Task for CaAs3 (C2/m): tune the share of As replaced by P until the lattice parameter b hits 7.3415 Å, within 0.0200 Å. All runs use optB88-vdW in CP2K 2026.2. The only settings we can calculate are 0, 16.7, 66.7, 83.3 and 100 %.

We begin with 66.7 %, which yields 7.4142 Å.

Too high so far, and the direction is unclear from a single run. We add a run at 83.3 %: 7.3363 Å.

We stop at 83.3 %, where the value of 7.3363 Å meets the target. The search uses two runs.